## Screening crystals that contain antimony for a target maximum zone-centre phonon frequency without LO shift

The aim is to find, among 12 crystals that contain antimony, one with a maximum zone-centre phonon frequency without LO shift of 1244.25 cm⁻¹, to within 30.00 cm⁻¹. The maximum zone-centre phonon frequency without LO shift is calculated with SevenNet-l3i5+D3(BJ) in SevenNet, one candidate at a time. The candidates are listed below with their mean atomic mass, which is already known.

| candidate | mean atomic mass (u) |
|---|---|
| LiNbSbHO6 (R3) | 32 |
| BiSbTe3 (P2/m) | 143 |
| GaSb (wurtzite) | 96 |
| InAlSb2 (R3m) | 96 |
| K4TaSbO6 (P3) | 46 |
| Sb4Te3Se3 (C2/m) | 111 |
| Y3SbO6 (R3) | 48 |
| GaInSbP (Pmm2) | 84 |
| AlIn3Sb2P2 (R3m) | 85 |
| NaLiNbSbO6 (R3) | 34 |
| Bi2Sb2Te5S (Cm) | 133 |
| Al4SbAs3 (P3m1) | 57 |

Earlier results for crystals that contain antimony show that those with a higher mean atomic mass mostly have a lower maximum zone-centre phonon frequency without LO shift, which guides the choice.

Candidate one is InAlSb2: 287.49 cm⁻¹. That is too low. The next candidate has a lower mean atomic mass: LiNbSbHO6 (32 u), which gives 1262.64 cm⁻¹. That matches the target of 1244.25 cm⁻¹ within the tolerance, so this is the crystal looked for, found after two runs.